### Density of TaW3Si8 (C2/m) as a function of strain along [100] under uniaxial stress

This search uses PBE in VASP to find out at which strain along [100] under uniaxial stress the density of TaW3Si8 (C2/m) comes to 9.321 g/cm³, within 0.009 g/cm³. Runs can be done only at 0, +1, +2 and +3 %, and at no other settings.

First up is 0 %, giving 9.505 g/cm³. +1 % comes next, because the value is too high and stretching a crystal usually lowers its density. This run gives 9.445 g/cm³.

A linear estimate from the last two runs points to about +3.1 %. The closest setting we can use is +3 %, and it gives 9.323 g/cm³. Close enough to 9.321 g/cm³, so no further runs are needed.